# Dependence of the net spin moment per atom of Co (fcc) on thickness of a film with (110) faces

We searched for the thickness of a film with (110) faces at which the net spin moment per atom of Co (fcc) equals 1.69 μB to within 0.01 μB. All runs used PBEsol as implemented in VASP. The accessible settings are restricted to 3.7, 6.1, 8.6 and 11 Å.

We started at 3.7 Å and obtained 1.78 μB. Starting at the limit of the range, the first run gave too high a value. The remaining settings all lie on one side of it. Of these, 8.6 Å comes next. Its run gives 1.67 μB. With the target between the results at 3.7 Å and 8.6 Å, the next run was placed at 6.1 Å. It yielded 1.69 μB. This lies within the tolerance of the target value. No further runs are needed.